Among 11 crystals of space group Fm-3m that contain oxygen, one with a density of 9.3 g/cm³ to within 0.1 g/cm³ was sought. Candidates were calculated one at a time with PBEsol in VASP. The mean atomic mass is already known for every candidate and is listed below.

| candidate | mean atomic mass (u) |
|---|---|
| Al2SnPbO6 | 48 |
| Rb2NbVO6 | 41 |
| Sr2FeMoO6 | 42 |
| LaYGa2O6 | 46 |
| La2AlBiO6 | 61 |
| LuNbPb2O6 | 78 |
| Ba2CaWO6 | 59 |
| Ba2TiMnO6 | 47 |
| Sr2AlBiO6 | 51 |
| TiSiPb2O6 | 59 |
| Y2TiAlO6 | 35 |

In earlier results for crystals of space group Fm-3m that contain oxygen, a higher mean atomic mass usually came with a higher density. Candidates were selected with this in mind. For Sr2AlBiO6, the first candidate, the result is 6.7 g/cm³. Below target. Next is LuNbPb2O6, chosen for its higher mean atomic mass (78 u), with the result 9.3 g/cm³. Because this result lies within the tolerance, this crystal is the one sought, identified after two runs.